The aim is to find the pressure at which the volume per atom of SiGe (zinc blende) reaches 20.39 Å³, within 0.06 Å³. Calculations with Tersoff in LAMMPS 22 Jul 2025 are used. Only the settings 0, 2, 4 and 6 GPa are accessible to the calculations.

Starting at 0 GPa, the result is 21.27 Å³.

The result so far is too high. The search continues on the side indicated by the fact that pressure lowers the volume per atom, with 4 GPa giving 20.39 Å³. This satisfies the target within tolerance, and the search ends.